Finding the strain along [100] under uniaxial stress that gives Co3NiSi8 (Cmmm) its target mean nearest-neighbour distance

We want the strain along [100] under uniaxial stress at which the mean nearest-neighbour distance of Co3NiSi8 (Cmmm) comes to 2.3182 Å, give or take 0.0004 Å. Calculations with PET-OMat-S in UPET should tell us. Keep in mind that the calculations can only be done at -1, 0, +1 and +2 %.

First up is 0 %, giving 2.3127 Å.

So far the result is too low. We know that stretching a crystal usually moves its atoms apart, so that points to +2 % as the next setting. It gives 2.3182 Å.

The search ends here, since this is within the tolerance. Total: two runs.